We look for a crystal with a mean nearest-neighbour distance of 2.6162 Å, give or take 0.0400 Å, among 13 crystals that contain tin. The mean nearest-neighbour distance is computed for one candidate after another, with PBEsol in VASP.

Below is the mean atomic mass for all candidates, known before the search starts.

\begin{tabular}{lr}
\hline
candidate & mean atomic mass (u) \\
\hline
W2GeSn3 (Cm) & 132.7 \\
GeSnSb2 (I-42d) & 108.7 \\
Si3Sn5 (R3m) & 84.7 \\
Co3AuSn4 (P2/m) & 106.1 \\
Zr2GeSnO8 (Amm2) & 41.8 \\
InSn2SbSe5 (Cm) & 96.5 \\
Cs2SnBr3Cl3 (R-3m) & 81.2 \\
Sn2BrNF4 (Pmmm) & 50.9 \\
HfSiGeSnO8 (P2) & 43.8 \\
NiCu2Sn (Pmn2\_1) & 76.1 \\
Si3SnO8 (Immm) & 27.6 \\
CoCuAuSn (P3m1) & 109.5 \\
EuPd2Sn2 (P4/nmm) & 120.4 \\
\hline
\end{tabular}

Earlier results for crystals that contain tin show that those with a higher mean atomic mass mostly have a larger mean nearest-neighbour distance, which helps choose where to look next. The first candidate is NiCu2Sn, and its mean nearest-neighbour distance comes out as 2.5630 Å. That is too low, so a crystal with a higher mean atomic mass is next: Si3Sn5, whose mean atomic mass is 84.7 u. It gives 2.6008 Å. That matches the target of 2.6162 Å, and the search ends after two runs.